The strain along [1-100] under uniaxial stress is to be found at which SiC (P3m1) has a volume per atom of 10.94 Å³, within 0.02 Å³. Calculations are done with PBEsol in GPAW 26.7.0. No settings other than -2, -1, 0, +1 and +2 % are available for runs.

A first run at 0 % gives 10.78 Å³.
So far the result is too low. It is known that stretching a crystal usually gives it more volume. The next setting was therefore +2 %, which gave 10.94 Å³.
This result lies within the tolerance, so no further runs are needed. Total: two runs.